Which of 9 sheets that contain molybdenum has an ionisation energy of 5.09 eV, within 0.08 eV? The ionisation energy is calculated with rev-vdW-DF2 in Quantum ESPRESSO, one candidate at a time. Previous calculations supply the mean nearest-neighbour distance for all candidates. They are collected in the following table.

| candidate | form | mean nearest-neighbour distance (Å) |
|---|---|---|
| MoO3 | 2 layers | 1.77 |
| WMoS4 | single layer | 2.41 |
| MoTeSe | single layer | 2.61 |
| WMoSe4 | single layer | 2.54 |
| MoSe2 | 4 layers | 2.54 |
| MoBr2O2 | single layer | 2.04 |
| Mo2Te3Se | 2 layers | 2.64 |
| MoS2 | 4 layers | 2.41 |
| WMoTe4 | 2 layers | 2.74 |

For sheets that contain molybdenum, earlier results link mean nearest-neighbour distance and ionisation energy: where the mean nearest-neighbour distance is larger, the ionisation energy is mostly lower. This trend guides the choice. First comes Mo2Te3Se, whose ionisation energy is 4.79 eV. This is too low, so the next candidate has a smaller mean nearest-neighbour distance: WMoSe4, at 2.54 Å. It gives 5.43 eV. Joining the last two results by a straight line gives a mean nearest-neighbour distance of about 2.59 Å. Among those left, MoTeSe, at 2.61 Å, is nearest. Its result is 5.21 eV. Outcome of the search: no crystal found. The guiding rule, applied to the data collected, narrows the mean nearest-neighbour distance of the wanted crystal to the range from 2.61 Å to 2.64 Å. No candidate left untried has a mean nearest-neighbour distance inside it. Closest so far: MoTeSe, at 5.21 eV.